Candidates: 14 crystals of space group C2/m. Target: an effective hole mass of 0.306 mₑ, within 0.050 mₑ. Method LDA, code CP2K 2026.2, one candidate per run. Geometries were taken from a prior relaxation with PBEsol. Previously calculated band gap for each candidate:

| candidate | band gap (eV) |
|---|---|
| Sc3Al2InN6 | 0.717 |
| Sc2AlGaInN5 | 0.858 |
| GeSn3O8 | 0.658 |
| K3La2YTe6 | 1.258 |
| Sc2InN3 | 0.900 |
| YSc2Al2N5 | 0.520 |
| Y2Sc2InN5 | 0.653 |
| NaSc2AgO4 | 2.268 |
| Rb2GeSe3 | 1.211 |
| YSc3Al2N6 | 0.350 |
| La2YCu3O6 | 2.490 |
| Sc4GaInN6 | 0.929 |
| YSc4InN6 | 0.690 |
| Sc3Al2N5 | 0.444 |

For crystals of space group C2/m, previous results link a larger band gap to a larger effective hole mass in most cases, which informs the next choice.

For Sc4GaInN6, the first candidate, the effective hole mass comes out as 0.534 mₑ. The value is above the target, so GeSn3O8 comes next. Its band gap, 0.658 eV, is smaller, and its result is 1.572 mₑ. GeSn3O8 does not follow the rule of thumb: its result moved away from the target. Other factors besides band gap play a part. To bring the value down, YSc3Al2N6 is taken next, with a smaller band gap of 0.350 eV. It gives 0.348 mₑ. This is the crystal that was looked for, after three runs.